### Tuning the uniaxial stress of W3MoSi5Ge3 (Cm) through the strain along [001] under uniaxial stress

The aim is to find the strain along [001] under uniaxial stress at which the uniaxial stress of W3MoSi5Ge3 (Cm) reaches 0.80 GPa within 0.02 GPa. Each run uses CHGNet 0.3.0 in the chgnet package. Only the settings -1.6, -0.8, +0.8 and +1.6 % are available for calculation.

A first calculation at −0.8 % gives −0.63 GPa. The search has so far given a value that is too low. We used the fact that more stretching needs more tensile stress to choose the next setting. That setting is +1.6 %. The result is 0.85 GPa.

The runs at −0.8 % and +1.6 % lie on either side of the target. The next run, at +0.8 %, gives 0.73 GPa. The settings +0.8 % and +1.6 % are neighbours among those available. The target of 0.80 GPa lies between their results. Neither result is within the tolerance. The closer one comes from +1.6 %, with 0.85 GPa. A straight line between the two results reaches the target at about +1.27 %.